Search over pressure for a target lattice parameter c in PtIr5W6 (Pmm2)

Calculations with PET-OMat-S in UPET determine at which pressure the lattice parameter c of PtIr5W6 (Pmm2) comes to 4.851 Å within 0.003 Å. The available settings are limited to 0, 2.5, 5 and 10 GPa.

At 2.5 GPa, the first calculation yields 4.863 Å.

So far the result is too high. From physics, pressure usually shortens the lattice parameters. This points to 10 GPa, and the run gives 4.825 Å.

A straight line through the last two runs reaches the target at about 4.9 GPa. The nearest available setting is 5 GPa, which gives 4.850 Å.

This lies within the tolerance of the target, and the search ends here.